For Si5SnN8 (Pm), which share of Si replaced by Ge gives a density of 3.90 g/cm³, within 0.08 g/cm³? I find out by running r2SCAN calculations in the unnamed code. For this exercise, runs are possible at 0, 40, 60, 80 and 100 % only.

I start at 80 % and get 5.17 g/cm³. This is too high, and one run does not tell me which way to go. So I make a second run at 60 %, which gives 4.86 g/cm³. Still not far enough, although the direction is right. The run at 0 % gives 3.90 g/cm³. That is within the tolerance, which ends the search.